Among 12 films that contain barium, a crystal is sought whose density of states near the Fermi level equals 0.26 states/eV per atom to within 0.05 states/eV per atom. Candidates are calculated one after the other with PBEsol in VASP 6.6.1.

The following table lists the mean nearest-neighbour distance of the candidates, taken from earlier calculations.

| candidate | crystal structure | film | mean nearest-neighbour distance (Å) |
|---|---|---|---|
| CsRb3Ba2(010) | – | 13 Å, Ba at the surface | 4.6897 |
| Ba4Ca6N5(11-20) | – | 9 Å, Ba at the surface | 2.3426 |
| BaRu2As2(101) | I4/mmm | 11.8 Å | 2.5881 |
| BaHg(110) | CsCl type | 8.7 Å | 3.4585 |
| BaPtSi(001) | – | 10 Å, Pt at the surface | 2.5932 |
| BaLa2Si3(100) | – | 7 Å, La at the surface | 2.7966 |
| Cs2BaZn6Sn6(100) | – | 7 Å, Cs at the surface | 2.8757 |
| CsBa2(110) | – | 8 Å, Ba at the surface | 4.5354 |
| BaAgF6(11-20) | R-3m | 3.8 Å | 2.0737 |
| BaCu2As2(101) | I4/mmm | 11.8 Å | 2.5630 |
| Ba4Sr(100) | – | 11 Å, Ba at the surface | 4.1356 |
| BaSrCuO3(010) | Imm2 | 6.0 Å | 2.1282 |

Within films that contain barium, earlier results show a higher density of states near the Fermi level mostly accompanying a larger mean nearest-neighbour distance, which guides the selection.

The first crystal calculated is BaSrCuO3(010), with the result 0.36 states/eV per atom. As the value exceeds the target, the next candidate is chosen with a smaller mean nearest-neighbour distance. This is BaAgF6(11-20) (2.0737 Å), which yields 0.28 states/eV per atom. The result matches the target of 0.26 states/eV per atom, so this is the crystal that was looked for.